### A wanted density for Cd2Co3Cu3N2 (P-4m2) by adjusting the biaxial strain in the (001) plane

The question is which biaxial strain in the (001) plane gives Cd2Co3Cu3N2 (P-4m2) a density of 8.596 g/cm³, with a tolerance of 0.010 g/cm³. PET-OMat-S calculations in UPET 0.3.1 settle it. The choice is limited to 0, +0.8, +1.6 and +2.4 %, since calculations are possible at these settings and at no others.

A first run at 0 % yields 8.667 g/cm³. It is known that stretching a crystal usually lowers its density. Because the current value is too high, the next run used +1.6 % and obtained 8.529 g/cm³. A linear estimate puts the target at roughly +0.82 %, so the next run is at +0.8 %, the closest setting. It gives 8.600 g/cm³. That result is within the tolerance, and the search stops after three runs.